# A target Young's modulus among crystals of space group P-3m1 that contain sulfur

Using VASP 6.6.1 at the rev-vdW-DF2 level, we looked for a crystal among 9 crystals of space group P-3m1 that contain sulfur whose Young's modulus is 53.48 GPa, within 1.00 GPa, one calculation at a time. For each candidate, the formation energy from earlier calculations is as follows:

```
candidate	formation energy (eV/atom)
Sr2MgS3	-2.04
Mg2Ga2Te2S3	-0.95
Zr2TiVS8	-1.42
MgPb2S3	-0.94
ZrSeS	-1.36
TiTaS4	-1.33
Mg2In2Te2S3	-0.86
Mg2Al2Te2S3	-1.08
Zr2Se3S	-1.45
```

For crystals of space group P-3m1 that contain sulfur, earlier results show that a higher formation energy mostly goes with a lower Young's modulus. The choice of candidate follows this.

1. The search starts with Sr2MgS3, giving 84.03 GPa.
2. The value is too high, so the next candidate, TiTaS4, has a higher formation energy (-1.33 eV/atom). It yields 83.42 GPa.
3. Too high. A higher formation energy should help, so Mg2In2Te2S3 (-0.86 eV/atom) comes next, giving 42.68 GPa.
4. A straight line through the last two results puts the target at a formation energy of about -0.98 eV/atom. Of those left, Mg2Ga2Te2S3 comes nearest (-0.95 eV/atom), and it gives 53.93 GPa.

This is the crystal sought, so the search ends here.